Here is how I searched 8 films with (110) faces for a maximum atomic spin moment of 3.132 μB, within 0.100 μB. The runs used vdW-DF-cx in SIESTA, one candidate at a time. Earlier calculations give the mean nearest-neighbour distance for each candidate:

| candidate | crystal structure | film | mean nearest-neighbour distance (Å) |
|---|---|---|---|
| FeCoPt2(110) | – | 8 Å, Co at the surface | 2.5493 |
| MnFePt2(110) | – | 8 Å, Mn at the surface | 2.6497 |
| MnNi(110) | CsCl type | 10.3 Å | 2.4468 |
| V2MnCo(110) | P4/mmm | 6.1 Å | 2.3929 |
| FePt(110) | – | 8 Å, Fe at the surface | 2.6277 |
| Co3Ni(110) | P4/mmm | 3.4 Å | 2.3466 |
| NiPt(110) | P4/mmm | 17.1 Å | 2.5934 |
| FeNiPt2(110) | – | 8 Å, Ni at the surface | 2.5442 |

The choice follows a trend seen for films with (110) faces: where the mean nearest-neighbour distance is larger, the maximum atomic spin moment is mostly larger too. The first candidate was V2MnCo(110). Its maximum atomic spin moment came out at 0.486 μB. That falls short. A crystal with a larger mean nearest-neighbour distance should help, so I ran FePt(110), whose mean nearest-neighbour distance is 2.6277 Å. It gave 3.182 μB. This one fits, so I stopped here.